Matching a target transverse speed of sound within a set of crystals that contain cadmium

Out of 12 crystals that contain cadmium, which one has a transverse speed of sound of 1.58 km/s, to within 0.02 km/s? I calculated the candidates one by one with PET-OMat-S in UPET 0.3.1.

As a guide, the mean atomic mass of all candidates is listed here.

\begin{tabular}{lrr}
\hline
candidate & structure & mean atomic mass (u) \\
\hline
Mg3CdTe4 & Cm & 87.0 \\
CdNiTeSe & R3m & 94.4 \\
Zn2Cd2Te3Se & P3m1 & 102.2 \\
Cd2TeSe & P-4m2 & 107.8 \\
Cd3Ge3B2C2 & P-6m2 & 60.1 \\
Cd7Te5Se2 & R3m & 113.1 \\
ZnCd4Te4Se & R3m & 110.4 \\
Mn2ZnCd & P4/mmm & 71.9 \\
Zn3Cd2HgS6 & P1 & 67.8 \\
Cd4TeSeS2 & Cm & 90.0 \\
Mg2Cd3SeS4 & R3m & 59.3 \\
Zn2CdSe2S & I-4m2 & 72.2 \\
\hline
\end{tabular}

Among crystals that contain cadmium, the earlier results show a trend: a higher mean atomic mass mostly comes with a lower transverse speed of sound. This tells us where to look. Starting with Cd3Ge3B2C2, the calculated transverse speed of sound is 1.84 km/s. This is too high. Going to a higher mean atomic mass leads to Mn2ZnCd, at 71.9 u, which gives 2.36 km/s. For Mn2ZnCd the result moved away from the target, which shows that the mean atomic mass alone is not a reliable guide. Since the result is too high, I moved to a crystal with a higher mean atomic mass, namely Cd7Te5Se2 (113.1 u), which gives 1.59 km/s. With this result the crystal counts as a match for 1.58 km/s, and no further candidates need to be checked.